**Solving for the biaxial strain in the (001) plane at which Ba2SnO4 (I4/mmm) reaches a target minimum optical phonon frequency**

At which biaxial strain in the (001) plane does the minimum optical phonon frequency of Ba2SnO4 (I4/mmm) come to 65.4 cm⁻¹, within 0.6 cm⁻¹? We answer this with CHGNet 0.3.0+D3(BJ) calculations in the chgnet package. The search is limited to the settings -3.6, -2.4, -1.2 and 0 %.

We start at 0 %. The result is 73.6 cm⁻¹. An extreme setting was tried first. The value there is too high. Only one direction is left open. Setting -1.2 % is run next. It yields 68.0 cm⁻¹. The direction was right, the step too short. We go on to -2.4 %. The value is 65.8 cm⁻¹. The target of 65.4 cm⁻¹ is met within the tolerance. The search stops here.